Among 8 crystals of four elements, one with a Young's modulus of 62.4 GPa, within 0.9 GPa, is sought. Calculations use PET-OMAD-S+D3(BJ) in UPET, one candidate per run.

Known formation energies of the candidates, from earlier calculations, are as follows.

| candidate | structure | formation energy (eV/atom) |
|---|---|---|
| ZrHf3Si4Se4 | I4mm | −1.20 |
| Al4Ga3As6N | R3m | −0.27 |
| Zn6TeSe3S2 | P3m1 | −0.61 |
| Al5In2As6P | Cm | −0.30 |
| MgZn5Al4N8 | C2 | −0.65 |
| Al3GaInAs5 | Pm | −0.28 |
| Al4In3As4P3 | R3m | −0.26 |
| AlGaInSb3 | Cm | −0.02 |

The choice of candidate follows a trend seen in earlier results for crystals of four elements. There, a higher formation energy mostly comes with a lower Young's modulus. ZrHf3Si4Se4 is calculated first. Its Young's modulus is 210.2 GPa. Since the value exceeds the target, AlGaInSb3 is chosen next for its higher formation energy of −0.02 eV/atom. Result: 62.0 GPa. This crystal is the one sought. The search is complete.